# Searching among crystals that contain indium for a target maximum zone-centre phonon frequency without LO shift

Here the search runs over 12 crystals that contain indium, seeking a maximum zone-centre phonon frequency without LO shift of 423.87 cm⁻¹ within 20.00 cm⁻¹. We compute one candidate at a time, with LDA in SIESTA. We already have the volume per atom for each candidate from previous calculations:

```json
[
  {"candidate": "Sc4InN5 (C2/m)", "volume per atom (Å³)": 11.2},
  {"candidate": "In2AgAuS4 (I-4)", "volume per atom (Å³)": 23.3},
  {"candidate": "AlIn2SbP2 (I-4m2)", "volume per atom (Å³)": 25.9},
  {"candidate": "ScInS3 (P6_3/mmc)", "volume per atom (Å³)": 22.1},
  {"candidate": "LiInSe2 (P-4m2)", "volume per atom (Å³)": 24.9},
  {"candidate": "Na2InPb (F-43m)", "volume per atom (Å³)": 25.6},
  {"candidate": "AlInAsP (Pmm2)", "volume per atom (Å³)": 23.7},
  {"candidate": "GaInBiSb (R3m)", "volume per atom (Å³)": 32.6},
  {"candidate": "LiInS2 (P3m1)", "volume per atom (Å³)": 21.8},
  {"candidate": "InTlP2 (R3m)", "volume per atom (Å³)": 26.0},
  {"candidate": "ScInN2 (R-3m)", "volume per atom (Å³)": 11.7},
  {"candidate": "YInO3 (R32)", "volume per atom (Å³)": 13.4}
]
```

We choose with a rule drawn from earlier results for crystals that contain indium: a larger volume per atom mostly means a lower maximum zone-centre phonon frequency without LO shift.

1. We calculate YInO3 first and obtain 592.76 cm⁻¹.
2. Too high. The next candidate, ScInS3, has a larger volume per atom (22.1 Å³) and gives 424.24 cm⁻¹.

This is the crystal we were looking for, and the search ends here.